Screening of crystals that contain aluminium for a target formation energy

This section searches 11 crystals that contain aluminium for a formation energy of −2.58 eV/atom, within 0.09 eV/atom. Calculations are done individually with MACE 0.3.16, using MACE-MPA-0.

Values of volume per atom for each candidate, from earlier calculations, are listed below.

```
candidate   structure  volume per atom (Å³)
Al2BiAs          P3m1                  27.9
Al2AsP          F-43m                  21.9
AlGaAsP        Pmc2_1                  22.2
CaAl6           Pm-3m                  33.4
LiAlO2       P6_3/mmc                  10.1
AlAg3      Cu3Au type                  17.2
Al4Pt3Rh           R3                  14.5
Al4Co3Ni4        P3m1                  12.1
Al3CoNiIr        P3m1                  12.6
SrAlInO4          R3m                  13.9
AlGa2N3            Cm                  11.4
```

For crystals that contain aluminium, earlier results indicate that a larger volume per atom mostly goes with a higher formation energy. The next candidate is chosen on this basis.

First run: AlAg3, with a formation energy of −0.05 eV/atom. Above target. Next is LiAlO2, with a smaller volume per atom (10.1 Å³). Result: −2.62 eV/atom. The crystal therefore matches the target, and no further candidates are needed.